A search among crystals that contain tungsten for a chosen density

In this section, 13 crystals that contain tungsten were searched for one with a density of 13.56 g/cm³ to within 0.20 g/cm³. The runs were made one after another with EAM in LAMMPS 22 Jul 2025. The table below lists the mean atomic mass of the candidates, which was known before the search began.

| candidate | structure | mean atomic mass (u) |
|---|---|---|
| AlCuWMo | F-43m | 92.58 |
| ZrW2 | cubic Laves | 152.97 |
| TaW2Mo | Pmmm | 161.15 |
| AgW4 | Fmmm | 168.65 |
| TaCoW | P3m1 | 141.24 |
| W3Mo5 | Im-3m | 128.91 |
| Ta4Co2WMo | P4/nmm | 140.18 |
| TaW | C2/m | 182.39 |
| Ag3W5 | C2/m | 155.35 |
| TaW3 | P4_2/mmc | 183.12 |
| WMo3 | Fm-3m | 117.92 |
| WMo5 | C2/m | 110.60 |
| Fe3W | Fm-3m | 87.84 |

The selection was guided by earlier results for crystals that contain tungsten, in which the density was mostly higher where the mean atomic mass was higher. The first candidate was WMo5, whose density came out at 11.69 g/cm³. Since the result was too low, the search moved to W3Mo5, a crystal with a higher mean atomic mass of 128.91 u. Its value was 13.52 g/cm³. This crystal was therefore the one sought, and the search ended after two runs.